# Search for the strain along [100] under uniaxial stress that yields a target uniaxial stress in MnGaNi2 (I4/mmm)

A target uniaxial stress of 3.691 GPa for MnGaNi2 (I4/mmm), within 0.400 GPa, is approached by varying the strain along [100] under uniaxial stress, with each run computed using PBEsol in the unnamed code. The search was confined to the discrete settings -3, -1.5, +1.5 and +3 %.

At +1.5 %, a value of 2.059 GPa is obtained. +3 % was tried next, because the value so far was too low and more stretching needs more tensile stress. It gave 3.742 GPa.

With this value, the target of 3.691 GPa is reached within the tolerance after two runs, and the search was stopped. If the runs are interpolated, exactly 3.691 GPa is reached at about +2.95 %.